This search determined the biaxial strain in the (001) plane at which the in-plane stress of Ti3Ir2W3 (Pmm2) equalled −7.773 GPa within 1.000 GPa, using PBEsol in VASP 6.6.1. Calculations could be carried out only at -2.4, -1.2, +1.2 and +2.4 %.

A first calculation at −2.4 % yielded −15.259 GPa. The result up to this point was too low. Because more stretching needs more tensile stress, the setting was changed to −1.2 %. This gave −7.202 GPa. The target of −7.773 GPa was thereby met within the tolerance, and the search ended after two runs. Interpolation between the runs placed the exact value of −7.773 GPa at roughly −1.29 %.